The question here is which of 12 point defects in crystals that contain molybdenum has a change in volume per atom of 1.15 %, within 0.09 %. The change in volume per atom is calculated one candidate at a time with rev-vdW-DF2 in VASP. The following table shows the distance to the site's neighbours of the candidates, which is known from earlier calculations.

| candidate | crystal structure | defect | mean distance to neighbours (Å) |
|---|---|---|---|
| WMoTe4 | P-3m1 | 16.7% Sc | 2.840 |
| W3MoSe5S3 | P3m1 | P-doped, cell of 36 atoms | 2.434 |
| Mo2Te3Se | P-6m2 | As-doped, cell of 36 atoms | 2.552 |
| MoTeS | P-6m2 | As-doped, cell of 24 atoms | 2.577 |
| NbMoTe2Se2 | P-6m2 | In-doped, cell of 24 atoms | 2.940 |
| WMoTeSe3 | P3m1 | Ta-doped, cell of 24 atoms | 2.663 |
| MoSe2 | P6_3/mmc | W-doped, cell of 24 atoms | 2.542 |
| Mo2TeSe2S | P3m1 | I-doped, cell of 24 atoms | 2.760 |
| W3MoTe4Se4 | Pm | 12.5% Br | 2.604 |
| Mo4Te3Se4S | P3m1 | Ta-doped, cell of 36 atoms | 2.671 |
| W3MoSe4S4 | Pmm2 | Sb-doped, cell of 24 atoms | 2.787 |
| TiMoSe2S2 | P3m1 | As-doped, cell of 24 atoms | 2.731 |

The choice of candidates was guided by a trend seen in earlier results for point defects in crystals that contain molybdenum: those with a larger distance to the site's neighbours mostly have a larger change in volume per atom.

Starting with As-doped Mo2Te3Se, the change in volume per atom comes out as -0.73 %.

Since the result is below the target, a crystal with a larger distance to the site's neighbours is chosen next. This is I-doped Mo2TeSe2S, whose distance to the site's neighbours is 2.760 Å, and it gives -0.53 %.

The result lies below the target, so In-doped NbMoTe2Se2 is tried next, as its distance to the site's neighbours is larger (2.940 Å). It gives 3.15 %.

The last two results give a straight line. The target lies at a distance to the site's neighbours of about 2.842 Å. Of the candidates left, WMoTe4 with 16.7% Sc is closest (2.840 Å). It gives 1.20 %.

This matches the target of 1.15 % within the tolerance, so the search among the crystals ends here.